For 11 crystals that contain gallium, the question is which one has a formation energy of −1.00 eV/atom, give or take 0.01 eV/atom. The formation energy of each candidate is calculated in turn with PET-OMAD-S in UPET.

Listed below is the volume per atom of the candidates, as found in earlier calculations.

```json
[
  {"candidate": "GaBAs2", "structure": "R3m", "volume per atom (Å³)": 18.0},
  {"candidate": "ScTaGa2As2", "structure": "F222", "volume per atom (Å³)": 16.6},
  {"candidate": "Ga4In2Sb3AsP2", "structure": "P1", "volume per atom (Å³)": 26.2},
  {"candidate": "AlGaAsN", "structure": "Pmm2", "volume per atom (Å³)": 16.1},
  {"candidate": "Ga3In2SbAs4", "structure": "Cm", "volume per atom (Å³)": 26.0},
  {"candidate": "Sc2GaInN4", "structure": "P3m1", "volume per atom (Å³)": 13.8},
  {"candidate": "GaAgTeSe", "structure": "P4/mmm", "volume per atom (Å³)": 22.0},
  {"candidate": "AlGa3Sb4", "structure": "P3m1", "volume per atom (Å³)": 28.7},
  {"candidate": "Ga5Sb4As", "structure": "R3m", "volume per atom (Å³)": 27.3},
  {"candidate": "GaAg2BSe3S", "structure": "P1", "volume per atom (Å³)": 20.5},
  {"candidate": "Al5GaIn2As6N2", "structure": "Cm", "volume per atom (Å³)": 20.5}
]
```

The choice of candidates follows a pattern seen in earlier results for crystals that contain gallium: a larger volume per atom mostly comes with a higher formation energy. For AlGa3Sb4, the first candidate, the result is −0.12 eV/atom. The result exceeds the target. Moving to a smaller volume per atom, the next candidate is Sc2GaInN4 (13.8 Å³), which gives −1.00 eV/atom. The search ends here, since this crystal meets the target of −1.00 eV/atom.